At which biaxial strain in the (001) plane does ZrHf4C5 (I4/mmm) attain a density of 11.682 g/cm³, within 0.030 g/cm³? PBE calculations in CP2K address this. The accessible settings are limited to -1.5, -0.75, 0, +0.75 and +1.5 %.

Initially, at +0.75 %, the value is 11.397 g/cm³.

At this stage the result is too low. It is known that stretching a crystal usually lowers its density. The search therefore moves to -0.75 %, which yields 11.669 g/cm³. This value is within the tolerance, and the search stops here after two runs.